The density of 13 crystals that contain tantalum is calculated one candidate at a time, with MACE-MPA-0+D3(BJ) in MACE, until one reaches 9.487 g/cm³ within 0.100 g/cm³. For all candidates the mean atomic mass is known and listed below.

| candidate | structure | mean atomic mass (u) |
|---|---|---|
| Sr2TaGaN4 | P4mm | 60 |
| RbLiTa2O6 | Fm-3m | 55 |
| TaNb3Sb4 | Fdd2 | 118 |
| TaNbB2O8 | I-4m2 | 35 |
| Ta3SbO10 | Pm | 59 |
| NaTaO3 | Fd-3m | 50 |
| ScTaO4 | Cmmm | 48 |
| TaAlO4 | C2/m | 45 |
| Sr2TaBiO6 | P2_1/c | 66 |
| Ba2ScTaO6 | Fm-3m | 60 |
| TaAsO4 | Cmmm | 53 |
| TaAsO4 | Pnna | 53 |
| TaNbP2 | Imm2 | 84 |

Within crystals that contain tantalum, earlier results show mean atomic mass and density mostly rising together, a higher mean atomic mass with a higher density. This guides the search.

The first candidate is Ba2ScTaO6, with a density of 7.017 g/cm³. The value lies below the target, so TaNbP2 is chosen for its higher mean atomic mass, 84 u. It yields 9.267 g/cm³. The value falls short of the target, so the next candidate has a higher mean atomic mass. TaNb3Sb4, at 118 u, gives 9.426 g/cm³. The result is within the tolerance. This crystal is the one sought, found after three runs.